## Solution: picking one of the crystals that contain zirconium with a set Young's modulus

Question: which of the 13 crystals that contain zirconium reaches a Young's modulus of 312.3 GPa, within 9.0 GPa? It is answered by calculating one candidate at a time with PET-OMat-S in UPET.

Given data: the formation energy of every candidate, taken from earlier calculations.

| candidate | structure | formation energy (eV/atom) |
|---|---|---|
| ZrTiAl6 | P4/nmm | −0.4295 |
| Zr3HfSi4Ge4 | C222 | −0.5214 |
| ZrHf2MoN4 | P3m1 | −1.1554 |
| ZrHf2CrC4 | C2/m | −0.5788 |
| Zr8Al4CN3 | P-3m1 | −1.0215 |
| ZrZn2 | cubic Laves | −0.3032 |
| ZrHf7Si8 | C2 | −0.8286 |
| ZrHf2BCN | Pc | −1.1433 |
| Zr2CrB2 | P4/mbm | −0.4987 |
| Zr2Hf2NbN5 | Cm | −1.6571 |
| Li5Zr2 | R-3m | 0.3552 |
| Zr2Hf2N3 | R3m | −1.5660 |
| Zr2TiMoSi8 | P2 | −0.5111 |

To choose the next candidate, use the trend seen earlier for crystals that contain zirconium: those with a higher formation energy mostly have a lower Young's modulus.

The search begins with ZrHf7Si8, which gives 222.9 GPa.

To bring the value up, Zr2Hf2N3 is taken next, since its formation energy is lower (−1.5660 eV/atom). The result is 244.6 GPa.

That is too low, so a crystal with a lower formation energy comes next: Zr2Hf2NbN5, with a formation energy of −1.6571 eV/atom. It gives 316.1 GPa.

That matches the target of 312.3 GPa, and the search stops after three runs.